Among 10 crystals that contain gallium, which one reaches a bulk modulus of 109.9 GPa within 6.0 GPa? The bulk modulus is calculated for a single candidate at a time, using PET-MAD-S 1.6 in UPET.

Before starting, we gather the mean nearest-neighbour distances of the candidates from earlier calculations, as shown in the table below.

<table>
<tr><th>candidate</th><th>structure</th><th>mean nearest-neighbour distance (Å)</th></tr>
<tr><td>AlGaPN</td><td>Pmm2</td><td>2.07</td></tr>
<tr><td>AlGa4N5</td><td>I-4</td><td>1.92</td></tr>
<tr><td>Al2Ga3In2BP8</td><td>Pm</td><td>2.29</td></tr>
<tr><td>Sc3GaIn2N6</td><td>Cm</td><td>2.06</td></tr>
<tr><td>ZnGaAgSe3</td><td>Cm</td><td>2.45</td></tr>
<tr><td>Zn2Ga3InTe8</td><td>C2</td><td>2.66</td></tr>
<tr><td>Al2Ga5InP8</td><td>Cm</td><td>2.37</td></tr>
<tr><td>NbGaN2</td><td>P3m1</td><td>1.97</td></tr>
<tr><td>Al2Ga3InAs4P2</td><td>P1</td><td>2.42</td></tr>
<tr><td>Ga6In2BiAs6P</td><td>Imm2</td><td>2.48</td></tr>
</table>

Within crystals that contain gallium, earlier results show the mean nearest-neighbour distances and bulk moduli mostly moving in opposite directions, with a larger mean nearest-neighbour distance usually meaning a lower bulk modulus. This is what guides our choice. The first candidate is Al2Ga5InP8, and its bulk modulus comes out as 77.8 GPa. That is too low, so next comes a crystal with a smaller mean nearest-neighbour distance: Al2Ga3In2BP8, whose mean nearest-neighbour distance is 2.29 Å. It gives 81.2 GPa. Since this falls short, the next candidate should have a smaller mean nearest-neighbour distance. We take Sc3GaIn2N6, with 2.06 Å, and get 111.4 GPa. Its value matches the target of 109.9 GPa within the tolerance, so this is the crystal the search was meant to find.